**Electron affinity across a set of films with (110) faces that contain arsenic**

This section looks for an electron affinity of 4.08 eV, to within 0.03 eV, among 9 films with (110) faces that contain arsenic. The electron affinity of each candidate is computed separately with PBEsol in GPAW. The mean nearest-neighbour distance of each candidate, known from earlier calculations, is listed below.

```
candidate      crystal structure                    film  mean nearest-neighbour distance (Å)
ZnSiAs2(110)               I-42d                   5.9 Å                               2.3530
In2SbAs(110)                   –  9 Å, Sb at the surface                               2.6471
In3As2P(110)              C222_1                  17.1 Å                               2.5858
AlGa2As3(110)             Cmc2_1                  11.8 Å                               2.4348
YAsO4(110)              I4_1/amd                   7.5 Å                               1.8056
GaAs(110)            zinc blende                  16.1 Å                               2.4535
AgAsPI(110)                 Pmm2                   5.5 Å                               2.4094
GaAlAs2(110)              Pmn2_1                   7.2 Å                               2.5041
Al7As5P2(110)                  –  14 Å, P at the surface                               2.4114
```

Among films with (110) faces that contain arsenic, a larger mean nearest-neighbour distance has mostly gone with a smaller electron affinity in earlier results, and the search uses this as a guide.

1. A first calculation for Al7As5P2(110) gives 4.69 eV.
2. Being above the target, this calls for a larger mean nearest-neighbour distance. In2SbAs(110), at 2.6471 Å, gives 3.86 eV.
3. A linear estimate from the last two results places the target near a mean nearest-neighbour distance of 2.5846 Å. The closest remaining candidate is In3As2P(110), at 2.5858 Å, with 4.06 eV.

This result lies within the tolerance, so this crystal is the one looked for.